This memo sets out a search among 13 point defects in crystals that contain carbon for a substitution energy of -1.8 eV within 0.1 eV, calculating one candidate at a time with r2SCAN in GPAW 26.7.0.

The change in volume per atom of each candidate is known from earlier calculations and is listed below.

```
candidate    crystal structure                      defect  change in volume (%)
SnC                zinc blende  Al-doped, cell of 32 atoms                -1.577
ZrSiC2                     R3m  Al-doped, cell of 28 atoms                 1.009
GeC                       P3m1  Ga-doped, cell of 30 atoms                 0.475
Ti2Si3C5                  P3m1   V-doped, cell of 30 atoms                -0.921
NbSi3C4                   P3m1  Ga-doped, cell of 32 atoms                 1.429
Si3Ge2Sn2C3               P3m1  Sb-doped, cell of 30 atoms                 0.581
V2AlC                 P6_3/mmc  Zn-doped, cell of 32 atoms                 0.041
Si4SnC5                   P3m1  Ge-doped, cell of 40 atoms                -1.679
HfSiC2                     R3m  Al-doped, cell of 28 atoms                 0.991
SnC7                     P-43m  Sb-doped, cell of 32 atoms                 0.310
Si4GeC                    P3m1  Bi-doped, cell of 24 atoms                 3.350
C                      diamond  Al-doped, cell of 54 atoms                 3.477
Ge4SnC                    P3m1  In-doped, cell of 24 atoms                -0.650
```

The selection draws on earlier results for point defects in crystals that contain carbon, in which a larger change in volume per atom has mostly been accompanied by a higher substitution energy.

Sb-doped SnC7 was calculated first and gives 1.3 eV. Being too high, this points towards a smaller change in volume per atom. The candidate Ge-doped Si4SnC5, with a change in volume per atom of -1.679 %, gives -1.8 eV. That matches the target of -1.8 eV, so this is the crystal being looked for.